There are 13 crystals of space group I-4m2 to choose from. The aim is a minimum optical phonon frequency of 153.6 cm⁻¹, within 3.0 cm⁻¹. Candidates are calculated one after the other with PET-OMAD-S in UPET.

Earlier calculations give the bulk modulus of each candidate. The table lists them.

| candidate | bulk modulus (GPa) |
|---|---|
| AlIn2As2P | 61.6 |
| Al7SbAs6 | 63.9 |
| In3SbP2 | 54.3 |
| Al2GaSbAs2 | 59.1 |
| Hf4CN2 | 212.1 |
| AlGa4Sb5 | 48.2 |
| Al3As2P | 72.0 |
| Ge5Sn | 57.7 |
| BaMgGa3 | 42.2 |
| Be2HgTe2Se | 56.9 |
| La3Ge2N3O4 | 202.4 |
| TaMoN | 275.3 |
| Zn4BeS5 | 79.1 |

For crystals of space group I-4m2, earlier results link bulk modulus and minimum optical phonon frequency. When the bulk modulus is higher, the minimum optical phonon frequency is mostly higher as well. This guides the search.

1. We start with Ge5Sn. The calculation gives 53.0 cm⁻¹.
2. This is below the target. A higher bulk modulus should help. TaMoN has a bulk modulus of 275.3 GPa, and its result is 153.1 cm⁻¹.

The result lies within the tolerance. So this is the crystal sought.